# Determination of the strain along [010] under uniaxial stress at which La3Al3N2O6 (Cm) attains a specified mean nearest-neighbour distance

For La3Al3N2O6 (Cm), the strain along [010] under uniaxial stress is to be found at which the mean nearest-neighbour distance equals 1.919 Å within 0.001 Å. Runs are made with MACE-MPA-0 in MACE. No settings other than -3, -1.5, 0, +1.5 and +3 % are available for runs.

The first run, at 0 %, gives 1.925 Å. So far the value is too high. It is known that stretching a crystal usually moves its atoms apart, and the search is therefore moved to -1.5 %, where 1.920 Å results. With this result inside the tolerance, the search is complete after two runs.